I want to find the biaxial strain in the (0001) plane at which MgZn2CdO4 (P3m1) has a density of 5.249 g/cm³, to within 0.005 g/cm³. The runs use r2SCAN in VASP 6.6.1. The setup allows runs at 0, +0.75, +1.5 and +2.25 %, with no settings in between or beyond these.

The first run, at 0 %, gives 5.329 g/cm³.

So far the result is too high. It is known that stretching a crystal usually lowers its density. That points to +0.75 % as the next setting, and it gives 5.290 g/cm³.

A straight line through the last two runs reaches the target at about +1.54 %. The nearest available setting is +1.5 %, which gives 5.252 g/cm³.

The target of 5.249 g/cm³ is now met within the tolerance, so the search ends after three runs.

The table below lists all runs described above, in the order in which they were made.

```
strain (%)	density (g/cm³)
0	5.329
0.75	5.290
1.5	5.252
```